### Tuning the mean nearest-neighbour distance of KNbSe3 (R3m) by pressure

The question is which pressure gives KNbSe3 (R3m) a mean nearest-neighbour distance of 2.6162 Å, within 0.0020 Å. Runs at several settings with r2SCAN in VASP 6.6.1 answer it. For reference, the available settings are 0, 1.5, 3 and 4.5 GPa, and no others.

The first run, at 4.5 GPa, gives 2.5992 Å. The current value is too low. From physics, pressure usually brings the atoms closer together, so the search steps to 3 GPa. This gives 2.6101 Å.

A linear estimate from the last two runs puts the target near 2.2 GPa. The closest setting that can be used is 1.5 GPa, and it gives 2.6203 Å. Neither 1.5 GPa nor 3 GPa gives a result within the tolerance, although the target of 2.6162 Å lies between them and they are neighbours. The closer of the two is 1.5 GPa, at 2.6203 Å. Linear interpolation puts the target at about 2.1 GPa.